Screening crystals that contain copper by band gap

Which of 12 crystals that contain copper has a band gap of 1.2 eV, within 0.1 eV? The band gap is calculated for one candidate at a time with WC in FLEUR. Before these calculations, the structures had been relaxed with HSE06, which is a different method. The table below lists the mean atomic mass of each candidate, which is already known.

<table>
<tr><th>candidate</th><th>mean atomic mass (u)</th></tr>
<tr><td>Sc2CuAgS4 (P222_1)</td><td>48.7</td></tr>
<tr><td>YAl2Cu3O6 (C2/m)</td><td>35.8</td></tr>
<tr><td>CuInS2 (I-42d)</td><td>60.6</td></tr>
<tr><td>Ga3CuP2Te2 (P-4m2)</td><td>73.7</td></tr>
<tr><td>AlCuSe2 (P6_3/mmc)</td><td>62.1</td></tr>
<tr><td>Al2CuAsSe2 (I-4m2)</td><td>58.4</td></tr>
<tr><td>CaCu2S2 (P-3m1)</td><td>46.3</td></tr>
<tr><td>ZnCuAgSiSe4 (I-4)</td><td>72.6</td></tr>
<tr><td>Ga3CuP2Se2 (P-4m2)</td><td>61.6</td></tr>
<tr><td>GaInCu2S4 (I-4)</td><td>55.0</td></tr>
<tr><td>GaCuTe2 (I-42d)</td><td>97.1</td></tr>
<tr><td>ScCuS2 (I-42d)</td><td>43.2</td></tr>
</table>

To decide which candidate to try, we use what is known about crystals that contain copper. Earlier results show that those with a higher mean atomic mass mostly have a smaller band gap. Candidate 1 is ZnCuAgSiSe4, with a calculated band gap of 0.2 eV. Too low. Following the rule of thumb, we pick ScCuS2, with a lower mean atomic mass of 43.2 u. The result is 1.1 eV. No further crystals need to be checked, because this result is within the tolerance. This crystal is the one that was looked for.